The task was to determine at which biaxial strain in the (0001) plane MgGeN2 (R3m) has a mean nearest-neighbour distance of 1.8944 Å to within 0.0020 Å. I answered it with PET-OMAD-S runs in UPET 0.3.1. My runs are restricted to a fixed set of settings, namely -2, -1, 0, +1 and +2 %.

Starting point: 0 %, result 1.8774 Å. At this point the result is too low. I know that stretching a crystal usually moves its atoms apart, so the next setting to try is +1 %. It gave 1.8854 Å. From a straight line through the last two runs I expected the target near +2.1 %. The run at +2 %, the nearest setting, gave 1.8932 Å. The result lies within the tolerance of the target, so no further runs are needed.